The pressure at which the minimum direct gap of AlGaBN3 (P3m1) reaches 3.61 eV, within 0.02 eV, is sought by calculations with PW91 in SIESTA. The geometries were taken from an earlier relaxation with r2SCAN. Calculations are available for 0, 3, 6, 9 and 12 GPa only.

At 0 GPa, the first run yields 3.53 eV. Since the value at the extreme setting was already too low, the search is limited to the settings on one side. 6 GPa is tried next and gives 3.70 eV.

From the last two runs, a straight line suggests about 2.8 GPa. The closest setting available is 3 GPa, which yields 3.62 eV. This result lies within the tolerance, so no further runs are made.